Hf2CN (R-3m): finding the share of Hf replaced by Ti that gives the wanted lattice parameter a

The task: find the share of Hf replaced by Ti at which Hf2CN (R-3m) has a lattice parameter a of 3.1960 Å, within 0.0020 Å. We use PBEsol in VASP 6.6.1 for each run. Keep the available settings in mind. They are 0, 7.14, 12.5 and 25 %, and nothing in between.

We start at 7.14 %. The result is 3.2053 Å.
The result is too high. To see which way to go, we need a second run. At 0 % we get 3.2186 Å.
Draw a straight line through the last two results. It hits the target near 12.1 %. We run at 12.5 %, the closest setting we have, and get 3.1968 Å.
Good, that is within the tolerance. No more runs are needed.